At which biaxial strain in the (0001) plane does the volume per atom of HfSe2 (CdI2 type) reach 24.541 Å³, within 0.040 Å³? I answer this question with PET-OMat-S+D3(BJ) calculations in UPET. For this question, I am limited to -0.75, 0, +0.75 and +1.5 %.

A run at 0 % comes first, and it yields 24.269 Å³. My result is too low at this point. Since stretching a crystal usually gives it more volume, the next setting should be +1.5 %. It gives 24.819 Å³. The linear estimate from the last two runs puts the target at about +0.74 %. The nearest setting I can use is +0.75 %, and there I get 24.548 Å³. This is within the tolerance, so the search ends here.

To close, I list the runs described above in the table below, kept in the order in which I ran them.

| strain (%) | volume per atom (Å³) |
|---|---|
| 0 | 24.269 |
| 1.5 | 24.819 |
| 0.75 | 24.548 |